The task is to find the biaxial strain in the (10-10) plane at which BN (wurtzite) has a maximum zone-centre phonon frequency without LO shift of 1138 cm⁻¹, within 2 cm⁻¹. The runs use PBE in SIESTA. At settings other than -3, -2, -1 and 0 %, no runs are possible.

To begin, 0 % is tried, giving 1119 cm⁻¹. Result of the first run: too low, at an extreme setting. That leaves the settings on one side only. Next: -2 %, which gives 1138 cm⁻¹. That result is close enough to the target of 1138 cm⁻¹, and the search stops after two runs.